A series of HSE06@PBE calculations with GPAW 26.7.0 was used to identify the pressure at which the minimum direct gap of ZnS (wurtzite) comes to 3.61 eV, within 0.02 eV. All structures used here were relaxed beforehand with PBEsol. Calculations are available only at the following settings: 0, 2.5, 5 and 7.5 GPa.

We began at 0 GPa, which yields 3.47 eV.

The first run used the extreme setting and returned a value that was too low. This left settings on a single side of it, of which 2.5 GPa was tried next. The result was 3.62 eV. The result is within the tolerance, so no further runs were required.